Adjusting biaxial strain in the (001) plane to reach a target minimum direct gap for ZrHf3O8 (Amm2)

Goal: a minimum direct gap of 4.158 eV for ZrHf3O8 (Amm2), within 0.010 eV, by adjusting the biaxial strain in the (001) plane. All runs use PBE in SIESTA 5.4.2. The workflow only runs at a fixed set of settings, so I can choose among -0.75, 0, +0.75 and +1.5 % and no other values.

The run at +0.75 % comes first and gives 4.319 eV. The value is above the target. With a single run I cannot tell which direction lowers it, so I try 0 % next and get 4.389 eV. That moved away from the target. I turn around and try +1.5 %, which gives 4.161 eV. The search is complete after three runs, as the result falls within the tolerance.